To identify which of 14 crystals that contain zirconium reaches a density of states near the Fermi level of 0.30 states/eV per atom, within 0.02 states/eV per atom, the candidates are calculated in turn with PBE in CP2K 2026.2.

The volume per atom of each candidate is known from earlier calculations and is listed below.

| candidate | structure | volume per atom (Å³) |
|---|---|---|
| ZrTaC2 | R3m | 15.11 |
| Zr3WSi4 | Pm | 16.74 |
| Zr4CN3 | Cmmm | 12.50 |
| ZrSi | Cmmm | 18.30 |
| Sr2ZrNbO6 | C2/m | 13.95 |
| Zr3Ag | Cu3Au type | 21.44 |
| Zr3C2 | P6_3/mmc | 16.07 |
| Zr2Ta2SiC3 | R3m | 13.60 |
| ZrHf3CN3 | Pmm2 | 11.99 |
| Sr2ZrCN4 | C2/m | 14.03 |
| ZrAl | Cmcm | 19.88 |
| Zr2Ag | I4/mmm | 21.62 |
| ZrNbCN | P4/mmm | 11.70 |
| ZrWC2 | P-6m2 | 11.74 |

It is known from earlier results for crystals that contain zirconium that the density of states near the Fermi level is mostly higher when the volume per atom is larger. The search is directed accordingly.

For Sr2ZrCN4, taken first, the density of states near the Fermi level is found to be 0.43 states/eV per atom. Too high a value is obtained, so the search moves to a smaller volume per atom. For Zr4CN3, with 12.50 Å³, the result is 0.29 states/eV per atom. The crystal sought is thus found after two runs.